For Ba2ZnWO6 (Fm-3m), the pressure is sought at which the minimum direct gap equals 4.940 eV within a tolerance of 0.005 eV. The calculations use HSE06@PBE in GPAW. Before these calculations, the structures were relaxed with PBEsol. At settings other than 0, 2, 4 and 8 GPa, no runs could be done.

At 2 GPa, the first calculation yields 4.963 eV.

This value is too high. Since a single run does not indicate in which direction to proceed, a second run is made at 4 GPa. It gives 4.990 eV.

By a linear estimate based on the last two runs, the target lies at about 0.3 GPa. The next run is therefore at 0 GPa, with the result 4.937 eV.

Since this value satisfies the tolerance, the search terminates after three runs.